## Determination of the pressure yielding a specified volume per atom for Ba2ZrTiO6 (P4/mmm)

For Ba2ZrTiO6 (P4/mmm), the pressure that brings the volume per atom to 13.519 Å³ within 0.050 Å³ was sought through calculations with PET-OMat-S+D3(BJ) in UPET. Runs are restricted to the settings 0, 4, 8 and 16 GPa.

The first run, at 0 GPa, gave 13.882 Å³.

The result up to this point was too high. This, together with the fact that pressure lowers the volume per atom, led to 8 GPa being calculated next, and 13.264 Å³ was obtained.

According to a straight line through the two latest results, the target lies at about 4.7 GPa. At 4 GPa, the nearest possible setting, 13.553 Å³ was obtained.

This result is within the tolerance, so the search was concluded.

The table below gives every run in the sequence in which it was carried out.

| pressure (GPa) | volume per atom (Å³) |
|---|---|
| 0 | 13.882 |
| 8 | 13.264 |
| 4 | 13.553 |